The question addressed is which pressure gives MoTe2 (2H-MoS2 type) a volume per atom of 23.54 Å³ to within 0.10 Å³. The answer comes from a series of PBE+D3(BJ) calculations in the unnamed plane-wave code. Calculations are limited to a fixed set of settings, namely -2, -1, 0, 0.3, 0.7, 1.5, 5, 7.5 and 10 GPa.

A first calculation at 0 GPa yields 24.17 Å³. The value obtained so far is too high. Because pressure lowers the volume per atom, the search moves to 0.3 GPa, which gives 24.01 Å³.

A straight line through the last two runs reaches the target at about 1.18 GPa. The nearest available setting is 1.5 GPa, which gives 23.47 Å³. The value is close enough to the target, and the workflow ends the search at this point.